Among 9 crystals of space group P-3m1, I looked for one with a mean nearest-neighbour distance of 2.591 Å, give or take 0.020 Å. Each candidate was calculated separately with PBEsol in VASP. Known mean atomic mass for all candidates:

```json
[
  {"candidate": "TaMo2N3", "mean atomic mass (u)": 69},
  {"candidate": "Ba2MgO3", "mean atomic mass (u)": 58},
  {"candidate": "Ni5Pt", "mean atomic mass (u)": 81},
  {"candidate": "HfTi2N3", "mean atomic mass (u)": 53},
  {"candidate": "YF3", "mean atomic mass (u)": 36},
  {"candidate": "Sc2Al3InN6", "mean atomic mass (u)": 31},
  {"candidate": "Y3AgIr2", "mean atomic mass (u)": 127},
  {"candidate": "TiNbCrN3", "mean atomic mass (u)": 39},
  {"candidate": "NiGeS2", "mean atomic mass (u)": 49}
]
```

Among crystals of space group P-3m1, the earlier data show mean atomic mass and mean nearest-neighbour distance mostly rising together: a higher mean atomic mass usually means a larger mean nearest-neighbour distance. The choice of candidates follows that. TiNbCrN3 comes first, at 2.088 Å. That's below the target. Next is Ni5Pt, whose mean atomic mass is higher at 81 u, and it gives 2.454 Å. Too low means going to a higher mean atomic mass. For Y3AgIr2 (mean atomic mass 127 u) the result is 2.954 Å. After three runs, I have to report that the search came up empty. The results and the search rule both point to a mean atomic mass somewhere between 81 u and 127 u, and there's no untried candidate in that interval. Ni5Pt's value of 2.454 Å was the nearest we got.